The aim here is to find the share of V replaced by W at which V (bcc) has a lattice parameter a of 3.16 Å, to within 0.01 Å. The runs were done with PBEsol in VASP. Bear in mind that we can only look at 0, 25, 50, 75 and 100 %, since those are the settings for which runs can be done here.

Starting from 25 %, the first result is 3.01 Å. The result lies below the target. To learn which way to move, a second run was made at 50 %, and it gives 3.05 Å. That moved toward the target without reaching it. Going further, to 100 %, gives 3.16 Å. That meets the target within the tolerance, which ends the search after three runs.